Screening of films with (11-20) faces for a target surface energy

The task was to find which of 11 films with (11-20) faces had a surface energy of 0.42 J/m², within 0.06 J/m². The surface energy was calculated with PET-OMAD-S+D3(BJ) in UPET 0.3.1 for one candidate at a time. The following table gives the mean nearest-neighbour distance of the candidates, which had been calculated earlier.

\begin{tabular}{lrrr}
\hline
candidate & crystal structure & film & mean nearest-neighbour distance (Å) \\
\hline
Sc2AlInN4(11-20) & P3m1 & 6.9 Å & 1.9683 \\
GaInN2(11-20) & P3m1 & 6.8 Å & 1.9381 \\
MgTe(11-20) & wurtzite & 13.8 Å & 2.7296 \\
YScAlN3(11-20) & P3m1 & 4.8 Å & 2.0564 \\
InP(11-20) & wurtzite & 10.4 Å & 2.5098 \\
AlB2P3(11-20) & P3m1 & 6.8 Å & 1.9833 \\
AlP(11-20) & wurtzite & 15.5 Å & 2.3321 \\
Cd2PI(11-20) & P3m1 & 8.7 Å & 2.5513 \\
In2AsP(11-20) & R3m & 8.5 Å & 2.5496 \\
Al2GaIn2As5(11-20) & R3m & 8.3 Å & 2.4827 \\
Al2GaP3(11-20) & P3m1 & 7.7 Å & 2.3212 \\
\hline
\end{tabular}

The choice was guided by earlier results for films with (11-20) faces, in which a larger mean nearest-neighbour distance was mostly found together with a lower surface energy. The first calculation was for AlB2P3(11-20), and the result was 1.50 J/m². Because the result was too high, the search turned to a larger mean nearest-neighbour distance. Al2GaP3(11-20), with a mean nearest-neighbour distance of 2.3212 Å, gave 1.26 J/m². Since the result was above the target, I moved to a larger mean nearest-neighbour distance and took Cd2PI(11-20) (2.5513 Å). This gave 0.45 J/m². This identified the crystal that had been sought, so no more candidates were checked.